## Selecting from crystals that contain scandium by formation energy

Calculations with MACE-MPA-0 in MACE were made, one candidate at a time, to find which of 11 crystals that contain scandium reached a formation energy of -0.7733 eV/atom, within 0.1000 eV/atom. For each candidate, the mean nearest-neighbour distance from earlier calculations is collected in the table below.

| candidate | mean nearest-neighbour distance (Å) |
|---|---|
| ScTaO4 (I4_1/a) | 1.95 |
| Sc3GaIn2N6 (Cm) | 2.07 |
| ScAlBN3 (P3m1) | 1.77 |
| YSc3InN5 (Imm2) | 2.28 |
| LaSc2AlO6 (R3) | 2.03 |
| YScIn2N4 (R-3m) | 2.35 |
| ScAlIn2O6 (R3) | 2.01 |
| Sc2In2CdHgC4 (P-4m2) | 2.42 |
| ScPbSe2I (I-4m2) | 2.82 |
| Sc3AlIn3N7 (Cm) | 2.21 |
| ScAlN2 (Pmmn) | 2.09 |

The choice was guided by earlier results for crystals that contain scandium, in which a larger mean nearest-neighbour distance mostly went with a higher formation energy. The search began with ScAlN2, which gave -1.5223 eV/atom. This was too low, so a crystal with a larger mean nearest-neighbour distance was tried next: YSc3InN5, with a mean nearest-neighbour distance of 2.28 Å. It gave -1.4320 eV/atom. The result was too low. A candidate with a larger mean nearest-neighbour distance was therefore chosen, Sc2In2CdHgC4 at 2.42 Å, and it gave 0.8357 eV/atom. The last two results, joined by a straight line, pointed to a mean nearest-neighbour distance of about 2.32 Å. The nearest remaining candidate, YScIn2N4 with 2.35 Å, gave -0.7517 eV/atom. The search therefore ended with this crystal, which came within the tolerance of the target.